## Selecting one of the crystals that contain cadmium by formation energy

This section searches 9 crystals that contain cadmium for one with a formation energy of −0.8841 eV/atom within 0.0300 eV/atom. Each candidate's formation energy is calculated in turn with LDA, using GPAW 26.7.0. The candidates and their mean nearest-neighbour distance, as obtained in earlier calculations, are tabulated below.

| candidate | structure | mean nearest-neighbour distance (Å) |
|---|---|---|
| CdCl2 | Pnnm | 2.562 |
| CdHg3Pb2Se3S3 | P31m | 2.574 |
| Cd2SeS | P4/mmm | 2.723 |
| Zn2CdS3 | Imm2 | 2.320 |
| MgCd2Te2S | I-4m2 | 2.634 |
| MgCdSe2 | I-42d | 2.555 |
| Zn3CdS4 | P3m1 | 2.309 |
| Cd4TeSeS2 | P3m1 | 2.550 |
| MgZn4CdO6 | R3 | 1.953 |

For crystals that contain cadmium, previous results indicate that the formation energy is mostly higher where the mean nearest-neighbour distance is larger, and the search makes use of this.

A first calculation, for MgCd2Te2S, returns −0.5994 eV/atom. With the value above the target, a candidate with a smaller mean nearest-neighbour distance is needed, and MgCdSe2 (2.555 Å) gives −0.8886 eV/atom. The result is within tolerance of the target, which identifies this as the crystal sought.